At which pressure does the density of states near the Fermi level of Nb (bcc) reach 1.409 states/eV per atom, within 0.005 states/eV per atom? This was determined by WC calculations in PySCF. The geometries were taken from an earlier relaxation performed with PBEsol. Runs can be carried out at 0, 3, 6, 9 and 12 GPa and at no other settings.

A first calculation at 0 GPa gives a value of 1.480 states/eV per atom. The value from the first run, taken at an end of the range, was too high. Since the search cannot go further in that direction, it proceeds to 3 GPa, where the value is 1.455 states/eV per atom.

Fitting a straight line to the two most recent points suggests about 8.5 GPa. The closest setting that can be used is 9 GPa, where the result is 1.411 states/eV per atom. This agrees with the target of 1.409 states/eV per atom within the tolerance, and the search ends after three runs.